Among 11 crystals of space group P4/mmm that contain oxygen, one with an electronic permittivity of 6.02, within 0.10, is sought. Candidates are calculated one at a time with PBEsol in the unnamed code.

The minimum direct gap of each candidate, known from earlier calculations, is listed below.

| candidate | minimum direct gap (eV) |
|---|---|
| KLaSn2O6 | 2.0 |
| Ca2ZrHfO6 | 3.7 |
| Li6BrClO2 | 4.5 |
| LuAl2BiO6 | 3.1 |
| BaSrO2 | 2.1 |
| SrCaZr2O6 | 3.6 |
| BaSn2PbO6 | 1.9 |
| SrCaO2 | 3.2 |
| HfTiO4 | 1.4 |
| ZrHfPb2O6 | 2.4 |
| BaCaSn2O6 | 2.0 |

Among crystals of space group P4/mmm that contain oxygen, a larger minimum direct gap has mostly come with a lower electronic permittivity in earlier results, which guides the selection.

For Ca2ZrHfO6, the first candidate, the electronic permittivity comes out as 4.61. This result is too low, so a crystal with a smaller minimum direct gap is taken next: ZrHfPb2O6, with a minimum direct gap of 2.4 eV. It gives 6.87. The last two results, joined by a straight line, point to a minimum direct gap of about 2.9 eV. Of the remaining crystals, LuAl2BiO6, with 3.1 eV, is closest and gives 6.08. The crystal sought is thus found, its value meeting the target of 6.02 within the tolerance.